**Matching a required mean nearest-neighbour distance among crystals of space group Pmn2_1 that contain carbon**

Task: find which of 9 crystals of space group Pmn2_1 that contain carbon has a mean nearest-neighbour distance of 2.41 Å, within 0.01 Å. Mean nearest-neighbour distance is calculated one candidate at a time with r2SCAN in the unnamed code. Mean atomic mass is already known for each candidate:

| candidate | mean atomic mass (u) |
|---|---|
| NbWC | 96 |
| Ge7C | 65 |
| Si2SnC | 47 |
| SiCN2 | 17 |
| GePb2C | 125 |
| GeSn2C | 81 |
| Si2GeC | 35 |
| WMoC | 97 |
| VWC | 82 |

Earlier results for crystals of space group Pmn2_1 that contain carbon mostly pair a higher mean atomic mass with a larger mean nearest-neighbour distance. The next candidate is chosen on that basis.

1. VWC is calculated first and gives 2.04 Å.
2. The value is too low. GePb2C, whose mean atomic mass is higher at 125 u, gives 2.41 Å.

That meets the target within the tolerance. This crystal is the one sought, and the search ends here.